Goal: find the strain along [001] under uniaxial stress at which Cd2WMoO8 (P2) has a density of 7.067 g/cm³ within 0.004 g/cm³, using PBEsol calculations in Quantum ESPRESSO 7.5. At settings other than -2.4, -1.2, 0, +1.2 and +2.4 %, no runs can be done.

With 0 % as the starting point, the value is 7.046 g/cm³. It is known that stretching a crystal usually lowers its density. With the current value too low, that points to -1.2 %, and the run there gives 7.067 g/cm³. The target of 7.067 g/cm³ is met within the tolerance, and the search is complete after two runs.